For Cd2PbF6 (I4/mmm), I searched for the biaxial strain in the (001) plane that gives a minimum direct gap of 3.08 eV within 0.02 eV, using PBE in VASP 6.6.1. There are no runs outside -1.5, 0, +1.5 and +3 %, so intermediate settings cannot be checked.

Starting at +1.5 % gives 3.20 eV.

Too high. With a single point the direction is unknown, so a second run at +3 %: 3.07 eV.

The target was 3.08 eV, and this result is within the tolerance, which ends the search.